We search 12 crystals that contain bismuth for a formation energy of -2.448 eV/atom, within 0.100 eV/atom. One candidate is calculated at a time, with PBEsol in VASP 6.6.1. For each candidate, the volume per atom is known from earlier calculations. The table shows these values.

```
candidate,structure,volume per atom (Å³)
GaIn3Bi3As,Pmm2,33.7
Hg2GeSnBi3P,P1,31.4
LiBi6Se8,R-3,27.1
Li2GaBiO4,P-3m1,13.6
AuBiP2O7,C2,14.1
K2NbBiO6,Pmm2,13.8
LaAl2BiO6,R3,10.8
Bi4BrNO4,C2/m,17.9
ScBiO3,Cc,13.5
Al3Ga3Bi2N4,Cm,15.5
PtSnBi2O6,R-3,14.3
NaPtRhBi,F-43m,17.7
```

In earlier results for crystals that contain bismuth, the volume per atom and the formation energy mostly rise together. A larger volume per atom points to a higher formation energy. This guides the search.

We start with LaAl2BiO6. It gives -2.829 eV/atom.

This falls short. The next candidate, Li2GaBiO4, has a larger volume per atom of 13.6 Å³. Its result is -1.480 eV/atom.

Linear estimate: a volume per atom of about 11.6 Å³. Nearest remaining candidate: ScBiO3 (13.5 Å³). Result: -2.453 eV/atom.

The search is complete. This is the crystal it was looking for.